**Reaching a target minimum direct gap for ZnCdSi2O6 (R3) by adjusting the biaxial strain in the (0001) plane**

Here is our question. At which biaxial strain in the (0001) plane does the minimum direct gap of ZnCdSi2O6 (R3) reach 2.978 eV, within 0.030 eV? We answer it with WC calculations in ABINIT 10.8.3. The structures used here were not relaxed with the same method. They were relaxed beforehand with r2SCAN. Keep in mind that only a few settings are available. They are 0, +1.5, +3 and +4.5 %.

At 0 %, the first calculation yields 3.155 eV. The first run sat at one end of the range of settings, and its result came out too high. That leaves settings on one side only. The next run, at +1.5 %, gives 3.060 eV. Draw a straight line through the last two runs. It reaches the target at about +2.8 %. The nearest available setting is +3 %, which gives 2.911 eV. Look at +1.5 % and +3 %. No other setting lies between them. The target of 2.978 eV falls between their results. But both results miss the tolerance. So the search ends with +3 % as the closest, at 2.911 eV. Drawing a straight line between the two results gives about +2.3 %.